We ask at which strain along [100] under uniaxial stress the uniaxial stress of CsSnI2Br (P4/mmm) reaches -0.36 GPa, within 0.06 GPa, and answer this with PBEsol calculations in GPAW 26.7.0. Runs are available at -1.5, -0.75, +0.75 and +1.5 % and at no other settings.

Beginning at +1.5 %, we find 0.63 GPa.

The value so far is too high. Since more stretching needs more tensile stress, the next run moved to +0.75 %, which gave 0.33 GPa.

Following a straight line through the two most recent runs, we expect the target around -0.97 %. At -0.75 %, the nearest available setting, we obtain -0.35 GPa.

This meets the target of -0.36 GPa within the tolerance, which concludes the search.